Identifying a crystal with a specified maximum zone-centre phonon frequency without LO shift among crystals of space group P4/mmm

The aim was to find which of 14 crystals of space group P4/mmm has a maximum zone-centre phonon frequency without LO shift of 813.77 cm⁻¹, within 30.00 cm⁻¹. Candidates were calculated one after another using SevenNet-l3i5 in SevenNet 0.13.0. For each candidate, the mean nearest-neighbour distance has been calculated previously. The values are collected below.

```
candidate  mean nearest-neighbour distance (Å)
Mg2ScNbO6                                 2.09
La2ZrNiO6                                 2.14
Ce3ZrO8                                   2.32
KCuCl2                                    2.89
Hg4Te2SeS                                 2.89
YHF2                                      2.16
HfTaC2                                    2.27
Al4CuIr                                   2.54
InAuO                                     2.34
Ti2RuMo                                   2.68
FeCo6Pt                                   2.47
LaNbPb2O6                                 2.27
MnNi                                      2.53
LuAl2InO6                                 1.99
```

Earlier results for crystals of space group P4/mmm show that those with a larger mean nearest-neighbour distance mostly have a lower maximum zone-centre phonon frequency without LO shift. This trend guides the choice of candidates.

The first calculation, for HfTaC2, gave 552.67 cm⁻¹. With the result below the target, we turned to Mg2ScNbO6, whose mean nearest-neighbour distance of 2.09 Å is smaller. It yielded 793.12 cm⁻¹. It is therefore the crystal that was looked for. The search required two runs.